# Crystals of space group P2/m: selection by maximum zone-centre phonon frequency without LO shift

For 10 crystals of space group P2/m, the question is which one reaches a maximum zone-centre phonon frequency without LO shift of 681.53 cm⁻¹ within 20.00 cm⁻¹. One candidate after another is calculated with PBE, using the unnamed code.

Each candidate's bulk modulus, from earlier calculations, appears in the table below.

```
candidate   bulk modulus (GPa)
Cu3PtSn4                    87
BaCaCd4Sb4                  37
Ca3Mg3N4                    76
Zr2HfN3                    253
NbVW2                      237
ZrSi3O8                    247
BaMgCd4Sb4                  37
TaVW2                      244
TiVW2                      216
TaW3O8                     278
```

Previous results show a trend within crystals of space group P2/m: a higher bulk modulus mostly goes with a higher maximum zone-centre phonon frequency without LO shift. The search uses this to choose. The search starts with TaVW2, whose maximum zone-centre phonon frequency without LO shift is found to be 275.93 cm⁻¹. A higher bulk modulus is needed after this low result, and TaW3O8, at 278 GPa, is calculated next, giving 683.06 cm⁻¹. Since its value falls within the tolerance, this crystal is the one sought.